For InCuO2 (R-3m), we search for the biaxial strain in the (11-20) plane that gives a band gap of 0.391 eV within 0.009 eV, calculating each setting with PBEsol+D3 in SIESTA 5.4.2. Keep in mind that calculations are available only at -1.6, -0.8, 0 and +0.8 %, so the answer has to be one of these settings.

Starting at 0 %, we find 0.289 eV. The value is below the target. With only one point we cannot yet tell the direction, so we try -0.8 %, which gives 0.344 eV.

Drawing a straight line through the last two results, we expect the target at about -1.48 %. The nearest setting we can use is -1.6 %, and it gives 0.396 eV. The target is met within the tolerance, and the search is complete.